For TaNbCN (Pmm2), we are looking for the biaxial strain in the (010) plane that gives a Fermi velocity of 3.918 ×10⁵ m/s within 0.010 ×10⁵ m/s. Each run is a PBEsol calculation in FLEUR. For now, the set of settings we can run is limited to -1.2, 0, +1.2 and +2.4 %.

The first run, at 0 %, gives 3.847 ×10⁵ m/s.

Since the value is too low and one run can't show the direction, we checked +1.2 % as well, which gives 3.761 ×10⁵ m/s.

From the last two points, a straight line hits the target at roughly -1.0 %. The closest setting on offer is -1.2 %, with a result of 3.914 ×10⁵ m/s.

This meets the target of 3.918 ×10⁵ m/s within the tolerance, and the search is finished.

For reference, the full set of runs follows in the order they were carried out.

```
strain (%)  mean Fermi velocity (×10⁵ m/s)
0                                    3.847
1.2                                  3.761
-1.2                                 3.914
```